Adjusting the share of K replaced by Li to obtain a chosen mean nearest-neighbour distance for KI (rock salt)

To find out at which share of K replaced by Li the mean nearest-neighbour distance of KI (rock salt) equals 3.300 Å to within 0.030 Å, a series of PET-OMAD-S calculations was run in UPET 0.3.1. Only the settings 0, 25, 50, 75 and 100 % were available for the runs.

I started with a run at 75 %, which gives 3.152 Å.
Since the value is too low and a single run cannot tell which direction to move in, a second run at 100 % was needed, and it gives 2.949 Å.
A linear estimate from the last two runs puts the target near 57 %, so I chose the nearest available setting, 50 %, where the result is 3.295 Å.
As this falls within the allowed deviation from 3.300 Å, the search stopped here, having taken three runs in total.

To give a complete picture, the runs are set out below in the same order in which they were made.

| share replaced (%) | mean nearest-neighbour distance (Å) |
|---|---|
| 75 | 3.152 |
| 100 | 2.949 |
| 50 | 3.295 |